We search 10 crystals of three elements for an effective hole mass of 2.27 mₑ, allowing 0.07 mₑ. The candidates are calculated one after another with PBEsol, using VASP. The band gap of the candidates, from earlier calculations, is as follows.

```
candidate     structure  band gap (eV)
NbFeAs     half-Heusler           0.56
Mg2SnO4            Pbam           2.89
Al2CS              P3m1           1.56
ZnSnO2               Cm           1.22
K3Ca2Cl7         I4/mmm           4.74
HfGeO4         I4_1/amd           4.19
LiBiSe2            R-3m           0.90
Cd4Te3S           P-43m           0.52
LiGaTe2           I-42d           1.68
TiSiO4             C2/m           2.58
```

Among crystals of three elements, a larger band gap mostly goes with a larger effective hole mass, according to earlier results. We use this to choose the next candidate. The first candidate is NbFeAs, with an effective hole mass of 0.90 mₑ. To bring the value up, we pick a crystal whose band gap is larger: Mg2SnO4, at 2.89 eV. The result is 1.57 mₑ. The value falls short of the target, which points to a crystal with a larger band gap. HfGeO4 has 4.19 eV, and its calculation gives 2.31 mₑ. Its value matches the target of 2.27 mₑ within the tolerance, and the search stops after three runs.